Search over biaxial strain in the (001) plane for a target band gap in Sr3CaSe4 (Cmmm)

Calculations with PBE in GPAW were run to find the biaxial strain in the (001) plane that brought the band gap of Sr3CaSe4 (Cmmm) to 2.06 eV within 0.01 eV. The available runs covered -2.4, -1.6, -0.8 and 0 %, and nothing in between or beyond.

Run one was done at 0 % and gave 2.22 eV. Since the first run was already at the limit of the range and gave too high a value, the remaining settings all lay in one direction. -0.8 % was selected next. Result: 2.17 eV. By linear estimate from the two latest runs, the target lay near -2.56 %. The next run used -2.4 % and gave 2.06 eV. The result met the target of 2.06 eV within the tolerance, so no further runs were made.